I wanted to know at which share of Te replaced by Se the mean nearest-neighbour distance of ZnCu2GeTe4 (I-4) reaches 2.4500 Å, within 0.0090 Å. I answered this with calculations using r2SCAN in the unnamed code. Calculations are possible at 0, 25, 50, 75 and 100 % only, and at no other setting.

At 0 %, the first run gives 2.5796 Å. The first run was at an extreme setting and gave a value that was too high. Only settings on one side of it remain, so I continued with 25 %, which gives 2.4797 Å.

Since the step went the right way but stopped short, I continued to 50 %, which gives 2.4548 Å. The result meets the target of 2.4500 Å within the tolerance, so the search ends after three runs.